Finding a crystal with a wanted density among crystals that contain indium

Goal of this workflow: among 11 crystals that contain indium, find one whose density is within 0.060 g/cm³ of 4.925 g/cm³. The candidates are calculated one at a time in GPAW at the PBE+D3(BJ) level.

The following table gives the mean atomic mass of each candidate, known before the search starts.

```
candidate	structure	mean atomic mass (u)
GaIn3Se3S	P3m1	85.4
In2Te2S	R-3m	103.4
GaInBiF	P6_3mc	103.1
Li3GaIn2O6	C2/m	34.7
InP	zinc blende	72.9
LiInTe2	P3m1	94.2
In3Sb3Te8Se	Cm	120.6
Ga3In3Te2Se4	Cm	93.7
In2Te2S	R3m	103.4
InB3N4	Pmm2	25.4
In4SeS3	P-6m2	79.3
```

The search draws on a trend seen in earlier results for crystals that contain indium: a higher mean atomic mass mostly comes with a higher density.

For In2Te2S (R3m), the first candidate, we get 6.338 g/cm³.

We need to come down, so we try InP, whose mean atomic mass of 72.9 u is lower. The calculation gives 4.749 g/cm³.

Going by a straight line through the last two points, the target should sit at a mean atomic mass of about 76.3 u. The best match still available is In4SeS3, with 79.3 u. Its result is 4.900 g/cm³.

That matches 4.925 g/cm³ within the tolerance, so this crystal is the one, found after three runs.